**Biaxial strain in its plane and the mean nearest-neighbour distance of ReWO6 (single layer)**

Problem: determine the biaxial strain in its plane that gives ReWO6 (single layer) a mean nearest-neighbour distance of 1.8036 Å ± 0.0020 Å. Method: r2SCAN, as run in the unnamed plane-wave code. Only the settings 0, +1.2, +2.4 and +4.8 % can be computed.

Starting at 0 %, the calculation gives 1.7944 Å. So far the value is too low. It is known that stretching a crystal usually moves its atoms apart. The search therefore moves to +2.4 %, with the result 1.8111 Å.

From a linear estimate based on the last two runs, the target should be reached at roughly +1.3 %. The nearest available setting is +1.2 %, so the next run is made there. It gives 1.8025 Å. This agrees with the target of 1.8036 Å to within the tolerance, which ends the search after three runs.